We want a crystal with a density of 7.8 g/cm³, within 0.2 g/cm³, from a list of 12 crystals of space group I4/mmm. Method: MACE-MPA-0, program: MACE 0.3.16, one candidate per run. We already have the mean atomic mass for all candidates, listed here:

\begin{tabular}{lr}
\hline
candidate & mean atomic mass (u) \\
\hline
CaRu2P2 & 61 \\
Al2Mo & 50 \\
SrCu2P2 & 55 \\
NbGe2 & 79 \\
Co3Ni & 59 \\
BaMg2P2 & 50 \\
Pb3Te2Se & 159 \\
Y2MgO4 & 38 \\
SiO2 & 20 \\
Fe2Co3 & 58 \\
ScMn4Al8 & 37 \\
Ba2PdPbO4 & 82 \\
\hline
\end{tabular}

Among crystals of space group I4/mmm, a higher mean atomic mass mostly goes with a higher density in earlier results. We use that to guide the choice.

1. The first run is Ba2PdPbO4, giving 7.4 g/cm³.
2. Below target. Next is Pb3Te2Se, with a higher mean atomic mass (159 u). Result: 7.8 g/cm³.

That matches 7.8 g/cm³ within the tolerance, so this is our crystal.